### Adjusting the pressure to obtain a target band gap for LaScAl2O6 (P4/mmm)

We searched for the pressure that brought the band gap of LaScAl2O6 (P4/mmm) to 1.950 eV, within 0.007 eV, using PBE calculations performed with VASP 6.6.1. The grid of settings comprised 0, 5, 10 and 20 GPa only.

At 10 GPa, the initial calculation yielded 2.024 eV. The result exceeded the target. With only one point available, the direction of change was unknown, and a further run at 0 GPa gave 1.950 eV. The value was within the tolerance, and the search was complete after two runs.